**Finding the biaxial strain in the (11-20) plane that gives Fe5Ni (R-3m) its wanted in-plane stress**

Calculations with PBE in the unnamed code tell us at which biaxial strain in the (11-20) plane the in-plane stress of Fe5Ni (R-3m) equals 0.951 GPa within 0.090 GPa. The available runs use -1.6, -0.8, +0.8 and +1.6 %, and nothing lies in between.

At +0.8 %, the first calculation yields 0.669 GPa. So far the value is too low. We know that more stretching needs more tensile stress. This points to +1.6 % as the next setting, and it yields 1.104 GPa. Neither +0.8 % nor +1.6 % reaches the target within the tolerance, although their results lie on either side of 0.951 GPa, and no setting exists between them. The search therefore reports +1.6 %, the closer of the two, with 1.104 GPa. Connecting the two results by a straight line gives about +1.32 % for the target.